Crystals that contain titanium selected by their density

Using r2SCAN+D3(BJ)+SOC in the unnamed plane-wave code, we calculate the density of 12 crystals that contain titanium one at a time until one reaches 4.4 g/cm³, within 0.2 g/cm³. The table below lists the mean atomic mass of each candidate, which is already known.

```
candidate,mean atomic mass (u)
Ti3Si (Pmmn),43
TiO2 (P4_2/mnm),27
Zr3Ti3SiGe2 (P-62m),66
Ti3Al (Pmmn),43
Ti2NbMoN2 (Imm2),52
Ti2VMoN2 (Imm2),45
Ti3Ta3SiGe2 (P-62m),96
Ti3Sn (Pmmn),66
HfTi2VN4 (Pmm2),48
Ti2RuMoN2 (Imm2),53
Ti3Nb3SiGe2 (P-62m),66
ZrHfTi2N4 (Pmm2),53
```

For crystals that contain titanium, earlier results indicate that the density is mostly higher where the mean atomic mass is higher. This relation helps in choosing which candidate to try.

Starting with Ti2RuMoN2, we obtain a density of 7.8 g/cm³. Since the value is too high, we move to a crystal with a lower mean atomic mass, namely Ti3Si at 43 u. Its result is 4.7 g/cm³. This is too high, so a crystal with a lower mean atomic mass is chosen next: TiO2, with a mean atomic mass of 27 u. It gives 4.3 g/cm³. The search thus ends with this crystal, which matches the target of 4.4 g/cm³ within the tolerance. In total it took three runs.